### Which of the crystals of space group Cmcm meets a target formation energy

Calculations with PBE in VASP search 12 crystals of space group Cmcm for a formation energy of −1.4100 eV/atom, within 0.0900 eV/atom, one candidate at a time.

For each candidate, earlier calculations already provide the mean nearest-neighbour distance. The following table summarises these values.

```
candidate,mean nearest-neighbour distance (Å)
CaNi2O4,1.97
ZnPtO3,2.04
LiNbO3,1.91
K2LiP,2.88
Cs2LiCl3,2.79
Li4SiO4,1.79
TaNbS5,2.33
CeFeNiSi,2.48
CaSi,2.77
Au2Pd,2.87
AuPdSi2,2.53
Zn2InN,2.27
```

Earlier results for crystals of space group Cmcm show that those with a larger mean nearest-neighbour distance mostly have a higher formation energy, and this guides the choice of the next candidate. For the first candidate, CeFeNiSi, the calculation gives −0.5631 eV/atom. The value lies above the target, and ZnPtO3, with a smaller mean nearest-neighbour distance of 2.04 Å, comes next. The calculation yields −0.7593 eV/atom. That is too high, so the next candidate has a smaller mean nearest-neighbour distance: Li4SiO4, at 1.79 Å. It gives −2.3893 eV/atom. That is too low, so the next candidate has a larger mean nearest-neighbour distance: CaNi2O4, at 1.97 Å. It gives −1.3843 eV/atom. This crystal fits the target of −1.4100 eV/atom, and the search concludes after four runs in total.